# The biaxial strain in the (110) plane required for a given mean nearest-neighbour distance of LaAs (rock salt)

Calculations with PBE+D4 in CP2K 2026.2 are used to find the biaxial strain in the (110) plane at which the mean nearest-neighbour distance of LaAs (rock salt) comes to 3.034 Å, allowing a deviation of 0.003 Å. It should be understood that results can be obtained solely at -1.5, -1, -0.5 and 0 %.

The search begins at 0 %, where the value obtained is 3.073 Å. The next run uses -0.5 % and gives 3.058 Å. This setting was chosen because the value so far was too high, and stretching a crystal usually moves its atoms apart. A linear estimate from the last two results places the target near -1.30 %. The run is therefore made at -1.5 %, the closest setting available, and yields 3.027 Å. As -1.5 % and -0.5 % give results on opposite sides of the target, the next run is placed between them, at -1 %. Its result is 3.042 Å. Between the adjacent settings -1.5 % and -1 % the result passes the target of 3.034 Å, yet neither falls within the tolerance. Interpolating linearly gives about -1.27 % as the point where the target would be reached. Of the two, -1.5 % comes closest, at 3.027 Å.